Calculations with LDA in VASP 6.6.1 determine the thickness of a hydrogen-capped film with (001) faces at which the band gap of Si (diamond) comes to 1.9 eV, within 0.1 eV. The choice of setting is restricted to 4.1, 6.8, 9.6 and 12.3 Å.

A first run at 9.6 Å yields 1.2 eV. The value is too low. With only one run, the direction is unknown, so 12.3 Å is tried next and gives 1.0 eV. Since the last step led away from the target, the search turns to 6.8 Å, giving 1.5 eV. The last step fell short in the right direction, so 4.1 Å, further on, comes next: 2.0 eV. The target 1.9 eV is met within the tolerance, which ends the search after four runs.